Among 12 crystals that contain aluminium, which reaches a band gap of 1.937 eV to within 0.200 eV? Unnamed-code calculations with PBE, one candidate at a time, will tell.

Earlier calculations give the following mean nearest-neighbour distances for the candidates.

```
candidate   structure  mean nearest-neighbour distance (Å)
Al2P3H3O9      P6_3/m                                1.526
Al3SbAs2         Imm2                                2.513
Al2Ga2As3P       Fmm2                                2.428
La2ScAlO6       P-6m2                                2.060
Sc3AlGaN5        Cmcm                                2.136
HfAl2SnO6      P4/mmm                                1.996
AlIn3B2P6          Cm                                2.193
CaAl4O7          C2/c                                1.812
NbAlPb2O6        Pmm2                                2.039
Al4Pt2Ir           Cm                                2.511
Al3Ir        P6_3/mmc                                2.677
Al6CoPt5         Cmmm                                2.583
```

The mean nearest-neighbour distance serves as a guide here, since earlier results for crystals that contain aluminium show that a larger mean nearest-neighbour distance mostly comes with a smaller band gap.

The calculation for Al3Ir, the first candidate, yields 0.000 eV.

The value falls short of the target, so the next candidate has a smaller mean nearest-neighbour distance. Al2Ga2As3P, at 2.428 Å, gives 1.129 eV.

A straight line through the last two results gives a target mean nearest-neighbour distance of about 2.250 Å. AlIn3B2P6, at 2.193 Å, is the closest one left and yields 0.448 eV.

The result for AlIn3B2P6 moved away from the target, against the rule of thumb, so the mean nearest-neighbour distance is not all that matters. Since that is too low, NbAlPb2O6, with a smaller mean nearest-neighbour distance of 2.039 Å, is next. Result: 1.851 eV.

This is the crystal that was looked for. Total: four runs.